At which share of Sb replaced by As does Al5InSb6 (Pm) attain a lattice parameter a of 7.569 Å within 0.030 Å? I address this question with PET-MAD-S 1.6 in UPET 0.3.1. The settings available to me were 0, 16.7, 66.7, 83.3 and 100 %, and I have no results in between.

A first calculation at 100 % results in 7.041 Å. I began at an extreme of the setting range and obtained a value below the target. That left settings on one side only, and I continued with 83.3 %, which yielded 7.150 Å. Drawing a straight line through the two most recent results, I place the target at about 19 %. The calculation at 16.7 %, the closest setting available, yields 7.549 Å. This is close enough to 7.569 Å to meet the tolerance, and I stopped there.